**Finding the biaxial strain in the (100) plane that gives ZnCu2GeSe4 (I-42m) the volume per atom we want**

For ZnCu2GeSe4 (I-42m), we look for the biaxial strain in the (100) plane that brings the volume per atom to 22.109 Å³, within 0.030 Å³. Each run uses r2SCAN in the unnamed plane-wave code. The settings we can actually compute are -1, 0, +1 and +2 %, and that is the full list.

We start at 0 % and get 21.765 Å³. Right now we are too low. Here the physics helps: stretching a crystal usually gives it more volume. That points us to +1 %, which gives 21.938 Å³. Fitting a straight line to the last two results, we land at roughly +2.0 %. The closest setting is +2 %, and there we get 22.104 Å³. We are within the tolerance now, so we can stop. In total it takes three runs.